Finding a crystal with a set elastic constant C12 among crystals of space group P-4m2

The search covers 9 crystals of space group P-4m2, looking for an elastic constant C12 of 98 GPa within 2 GPa. I calculated the elastic constant C12 for one candidate at a time, with PBEsol in Quantum ESPRESSO.

Earlier calculations give the formation energy for every candidate, listed here:

```
candidate   formation energy (eV/atom)
HgCdSe2                        -0.3705
ScIn5N6                        -0.3126
HgZnTe2                        -0.2455
CdZnS2                         -0.7103
Ti2Pt2SiGe                     -0.9419
Al4As3P                        -0.4682
Ga2SbP                         -0.1910
Al2SbP                         -0.2844
In2SbP                         -0.0865
```

Earlier results for crystals of space group P-4m2 show that those with a higher formation energy mostly have a lower elastic constant C12. That gives a sensible way to choose which candidate to try.

I started with In2SbP, which gives 26 GPa. Too low, so the next choice is a crystal whose formation energy is lower. That is Ti2Pt2SiGe, at -0.9419 eV/atom, and it comes out at 99 GPa. Ti2Pt2SiGe meets the target with 99 GPa, after two runs.